To find which of 8 crystals of space group C2/m reaches a minimum direct gap of 2.333 eV within 0.070 eV, the candidates are calculated one after another with SIESTA 5.4.2 at the vdW-DF-cx level. Structural relaxation preceded the calculations and was performed with r2SCAN. For all candidates the mean atomic mass is available in advance, as the following table shows.

| candidate | mean atomic mass (u) |
|---|---|
| Cu7AgO4 | 51.4 |
| V2ZnO6 | 29.3 |
| Sc4AlGaN6 | 30.0 |
| InCu7O4 | 52.0 |
| TlCu7O4 | 59.4 |
| NaCu7O4 | 44.3 |
| YAl3O6 | 26.6 |
| LiCu7O4 | 43.0 |

For crystals of space group C2/m, earlier results show that the mean atomic mass and the minimum direct gap mostly move in opposite directions, with a higher mean atomic mass usually coinciding with a smaller minimum direct gap, and the search made use of this.

1. Beginning with Cu7AgO4, one obtains a minimum direct gap of 0.473 eV.
2. The value lies below the target, which points to a candidate whose mean atomic mass is lower. For V2ZnO6, with 29.3 u, the result is 2.300 eV.

This value matches the target of 2.333 eV within the tolerance, so this crystal is the one sought.